The strain along [010] under uniaxial stress at which the uniaxial stress of GaPO4 (C222_1) reaches 0.27 GPa, within 0.05 GPa, is sought by calculations with PBEsol in the unnamed plane-wave code. No settings other than -1.6, -0.8, +0.8 and +1.6 % were considered in the runs.

A first run at -1.6 % gives -0.49 GPa. The result is too low, and more stretching needs more tensile stress. The next setting is therefore -0.8 %, for which -0.25 GPa is obtained. From the last two runs, a straight line suggests about +0.93 %. The closest setting available is +0.8 %, which yields 0.26 GPa. The target is thus met within the tolerance after three runs.